HgBr2 (Cmc2_1): pressure required for a given volume per atom

Task: find the pressure that brings the volume per atom of HgBr2 (Cmc2_1) to 29.481 Å³ (tolerance 0.300 Å³). Method: rev-vdW-DF2, program: Quantum ESPRESSO. Runs can be carried out at 0, 1.5, 3 and 4.5 GPa and at no other setting.

Starting at 0 GPa gives 32.632 Å³. The value so far is too high. Since pressure lowers the volume per atom, the next run uses 3 GPa. It gives 27.049 Å³. Fitting a straight line to the last two runs gives roughly 1.7 GPa. The closest setting is 1.5 GPa, where the value is 29.404 Å³. The deviation from the target 29.481 Å³ is within the tolerance. The search ends here.

The runs described above are listed below in the order in which they were made.

| pressure (GPa) | volume per atom (Å³) |
|---|---|
| 0 | 32.632 |
| 3 | 27.049 |
| 1.5 | 29.404 |